Mean nearest-neighbour distance of Al4C3 (R-3m) as a function of pressure

Calculations with PBEsol in Quantum ESPRESSO were used to find the pressure that brings the mean nearest-neighbour distance of Al4C3 (R-3m) to 1.913 Å within 0.003 Å. Within this data set, the setting takes the values 0, 4, 8, 12 and 16 GPa only.

The search starts at 8 GPa, with a result of 1.937 Å.

The value obtained so far is too high, and pressure usually brings the atoms closer together. The search therefore moved to 16 GPa, where the result is 1.913 Å.

This meets the target within the tolerance, so the search terminates.